The question is which of 13 tin vacancies has a defect formation energy of 12.32 eV, within 0.40 eV. We calculate the defect formation energy with PBEsol in VASP 6.6.1, one candidate at a time. Previous calculations supply the outward shift of the neighbours of each candidate. They are summarised in the following table.

| candidate | crystal structure | defect | mean outward shift of neighbours (Å) |
|---|---|---|---|
| Si3Sn3N8 | C2 | Sn vacancy (site 2 of 2), cell of 27 atoms | −0.10 |
| Sn3PbO8 | Cmmm | Sn vacancy (site 1 of 2), cell of 23 atoms | 0.09 |
| SnO2 | I4_1/amd | Sn vacancy, cell of 29 atoms | 0.22 |
| SnSeS | R3m | Sn vacancy (site 2 of 2), cell of 23 atoms | 0.00 |
| Ti3Sn | P6_3/mmc | Sn vacancy, cell of 23 atoms | −0.01 |
| Ge7Sn | I-42m | Sn vacancy, cell of 31 atoms | −0.46 |
| Si3Sn | C2/m | Sn vacancy, cell of 31 atoms | −0.43 |
| Zr2AuIrSn2 | R3m | Sn vacancy (10-fold site), cell of 23 atoms | 0.00 |
| ZrSn2S6 | – | Sn vacancy, sheet, cell of 26 atoms | −0.39 |
| Si2SnN4 | Cc | Sn vacancy, cell of 27 atoms | −0.12 |
| Ca3SnH2 | Cmcm | Sn vacancy, cell of 23 atoms | 0.03 |
| TiSn3S8 | R-3m | Sn vacancy, cell of 23 atoms | −0.17 |
| PtSn | NiAs type | Sn vacancy, cell of 31 atoms | 0.05 |

Among tin vacancies, a larger outward shift of the neighbours has mostly gone together with a higher defect formation energy in earlier results. That trend helps decide which candidate to try next. The search begins with the Sn vacancy in SnSeS, with a defect formation energy of 5.21 eV. The target lies higher, so we went to a crystal with a larger outward shift of the neighbours: the Sn vacancy in SnO2, at 0.22 Å, which gives 12.29 eV. This is within the tolerance, so this crystal is the one sought.